**A target bulk modulus among crystals of space group Pmmm that contain tin**

The aim is to find, among 13 crystals of space group Pmmm that contain tin, one whose bulk modulus comes to 163 GPa, within 8 GPa. I ran PBEsol in VASP for one candidate at a time. Here are the candidates with their volume per atom, as found in earlier calculations:

| candidate | volume per atom (Å³) |
|---|---|
| Si3SnO8 | 8.982 |
| SiGeSn2O8 | 10.513 |
| Ca2Sn5Pb | 26.318 |
| BaSrTiSnO6 | 13.002 |
| ZrHf2SnO8 | 12.425 |
| SiGe2SnO8 | 9.897 |
| Ti2SiSnO8 | 10.277 |
| GeSnO4 | 10.891 |
| Ti2GeSnO8 | 10.623 |
| CuAuPd4Sn2 | 15.839 |
| Si2GeSnO8 | 9.324 |
| NiCuPd4Sn2 | 14.841 |
| Sn4TeSe2S | 26.732 |

Earlier results show that, among crystals of space group Pmmm that contain tin, a larger volume per atom mostly goes with a lower bulk modulus. This guided which candidate I tried next. I started with SiGe2SnO8, whose bulk modulus came out as 232 GPa. To bring the value down, I turned to a crystal with a larger volume per atom. That was CuAuPd4Sn2, at 15.839 Å³, which gave 162 GPa. With this result within the tolerance, the search is over after two runs, and this is the crystal I was after.